**Finding a crystal with a set maximum zone-centre phonon frequency without LO shift among crystals of space group P-6m2**

We searched 13 crystals of space group P-6m2 for a maximum zone-centre phonon frequency without LO shift of 687 cm⁻¹ within 30 cm⁻¹, running PBE in VASP 6.6.1 on one candidate at a time. The table gives the mean atomic mass of each candidate, known in advance.

```
candidate	mean atomic mass (u)
Zr2TaNbN4	64.0
YBe2BrN2	35.8
MgAl2SiO6	20.2
BeAl2P2S	26.2
Mg3Se2S	43.8
NbVC2	42.0
ZrWGe2	105.1
HfTiN2	63.6
Ag3I2Br	109.6
YHSe	56.3
ScV2BrN2	42.5
GaInCu2O4	47.0
Al2CuAg	56.3
```

Among crystals of space group P-6m2, earlier results had shown that the maximum zone-centre phonon frequency without LO shift was mostly lower where the mean atomic mass was higher. We used this to pick candidates. The first candidate was NbVC2, with a maximum zone-centre phonon frequency without LO shift of 743 cm⁻¹. To bring the value down, we picked GaInCu2O4, with a higher mean atomic mass of 47.0 u, and obtained 692 cm⁻¹. This crystal was the one sought, which ended the search.